Exercise: the c-axis phonon-limited electron mobility at 300 K of InN (wurtzite) as a function of the pressure

The task in this exercise is to find the pressure that brings the c-axis phonon-limited electron mobility at 300 K of InN (wurtzite) to 3094 cm²/(V s), to within 200 cm²/(V s), using PBEsol as implemented in Quantum ESPRESSO. Mobilities combine HSE06 bands (VASP) with GGA electron–phonon couplings (Quantum ESPRESSO). Calculations are available only at the following settings: 0, 5, 10, 15 and 20 GPa.

We begin at 10 GPa and obtain 2199 cm²/(V s). So far the value is below the target. A second point at 5 GPa gives 3094 cm²/(V s). The search ends at 5 GPa with 3094 cm²/(V s), after two runs.